Task: among 9 crystals that contain gallium, find one with a longitudinal speed of sound of 4.5 km/s, within 0.2 km/s. Each candidate is calculated in turn with PET-MAD-S 1.6+D3(BJ) in UPET.

Earlier calculations provide the volume per atom. The table shows it for each candidate.

| candidate | volume per atom (Å³) |
|---|---|
| V4AlGaBi2O16 (P1) | 11.300 |
| Ga8P5N3 (I-4m2) | 16.419 |
| Ga3In3Sb2As2P2 (Pmn2_1) | 26.131 |
| Sc4GaN5 (I4/mmm) | 10.824 |
| Be2GaCuS4 (I-42m) | 16.184 |
| Ga4SbAs3 (Amm2) | 23.917 |
| GaInAg2Se4 (I-4) | 25.920 |
| GaBP2 (R3m) | 15.506 |
| Ga2InSb3 (P3m1) | 30.398 |

Earlier results for crystals that contain gallium help here. In these, the longitudinal speed of sound is mostly lower when the volume per atom is larger.

Be2GaCuS4 is calculated first. Its longitudinal speed of sound is 6.6 km/s. This is too high, so we need a larger volume per atom. Ga4SbAs3 has 23.917 Å³. Its result is 4.5 km/s. This is the crystal we were looking for.